Which of these 11 crystals that contain calcium has a density of 2.921 g/cm³, within 0.090 g/cm³? We calculate the density one candidate at a time with PBE+D3 in CP2K.

For all candidates the mean atomic mass is known in advance:

```
candidate    structure  mean atomic mass (u)
Ca4B3SbO10          Cm                  26.4
CaH2          fluorite                  14.0
Ca3MgO4          Pm-3m                  26.1
CaZnSn2O4         I4mm                  50.9
Ca2HN            P-3m1                  23.8
CaMgC2O6           R-3                  18.4
CsRbCaZnBr6      F-43m                  80.3
BaCa3O           Pm-3m                  54.7
CaCd         CsCl type                  76.2
CaN2            I4/mmm                  22.7
CaZn2             Imma                  56.9
```

Earlier results for crystals that contain calcium show that those with a higher mean atomic mass mostly have a higher density. We use this to choose the next candidate.

Starting with CaZn2, we get 4.617 g/cm³.

Too high, which points to a lower mean atomic mass. CaMgC2O6, at 18.4 u, gives 2.771 g/cm³.

From the last two results, a straight line gives a mean atomic mass of about 21.5 u. Closest among the rest is CaN2 at 22.7 u, which gives 2.942 g/cm³.

The search ends with CaN2 at 2.942 g/cm³, after three runs.